Our target is an effective hole mass of 1.87 mₑ, with a tolerance of 0.06 mₑ. The candidates are 13 crystals that contain tellurium. We compute their effective hole masses one by one with PBE+D3(BJ) in CP2K. Before these calculations, all structures had been relaxed with PBEsol.

Earlier calculations provide one number per candidate, the minimum direct gap. The table shows them.

```json
[
  {"candidate": "Zn2CdTeSe2 (P3m1)", "minimum direct gap (eV)": 0.59},
  {"candidate": "MgZn2TeSe2 (P3m1)", "minimum direct gap (eV)": 0.84},
  {"candidate": "MgZnCdTe3 (P3m1)", "minimum direct gap (eV)": 1.08},
  {"candidate": "Zn3Cd2HgTe6 (P3m1)", "minimum direct gap (eV)": 0.40},
  {"candidate": "CsGaTe2 (C2/c)", "minimum direct gap (eV)": 1.44},
  {"candidate": "Mg2Zn2Te3S (Pm)", "minimum direct gap (eV)": 0.57},
  {"candidate": "CsTeCN (Pnma)", "minimum direct gap (eV)": 3.07},
  {"candidate": "K3NaTe2O6 (P-3)", "minimum direct gap (eV)": 3.81},
  {"candidate": "Zn2CdHgTe4 (I-4)", "minimum direct gap (eV)": 0.57},
  {"candidate": "ZnCd3HgTe5 (Cm)", "minimum direct gap (eV)": 0.48},
  {"candidate": "GaBTeO2 (Cc)", "minimum direct gap (eV)": 1.18},
  {"candidate": "ZnCd7Te8 (P3m1)", "minimum direct gap (eV)": 0.71},
  {"candidate": "Zn3TeSeS (P3m1)", "minimum direct gap (eV)": 0.48}
]
```

We can use a trend found in earlier results for crystals that contain tellurium. In these crystals, the effective hole mass is mostly larger where the minimum direct gap is larger. That guides our choice. Step 1: calculate ZnCd7Te8. The result is 0.18 mₑ. Too low. Next comes K3NaTe2O6, with a larger minimum direct gap of 3.81 eV. It yields 1.91 mₑ. This is within the tolerance. So this crystal is the one we were looking for.